**Which of the crystals of space group P-6m2 has the wanted mean nearest-neighbour distance**

Task: among 12 crystals of space group P-6m2, identify one whose mean nearest-neighbour distance is 2.81 Å to within 0.03 Å. The mean nearest-neighbour distance is obtained with SevenNet-0 calculations in SevenNet 0.13.0, one crystal at a time. The candidates are listed below with their mean atomic mass, which is known beforehand.

| candidate | mean atomic mass (u) |
|---|---|
| RbCdCO3F | 39.6 |
| Rh3Ru7 | 101.6 |
| Cu5Sn3 | 84.2 |
| Ti4TeSe3 | 69.5 |
| VCr2N3 | 32.8 |
| Na2GaBC2 | 25.1 |
| AlNi4Si | 48.3 |
| Ag2BC | 59.6 |
| Cu5Pt3 | 112.9 |
| CuScO2 | 35.1 |
| Gd2GaAu2As | 142.2 |
| Ag4B3C | 59.5 |

We are guided by earlier results for crystals of space group P-6m2: where the mean atomic mass is higher, the mean nearest-neighbour distance is mostly larger as well.

The calculation for Cu5Sn3, taken first, gives 2.61 Å.

Too low, so Rh3Ru7 is tried next, with its higher mean atomic mass of 101.6 u. Result: 2.67 Å.

From the last two results, a straight line places the target at about 142.2 u in mean atomic mass. We take Gd2GaAu2As (142.2 u) and obtain 2.81 Å.

The result agrees with the target of 2.81 Å within the tolerance, so this is the crystal sought.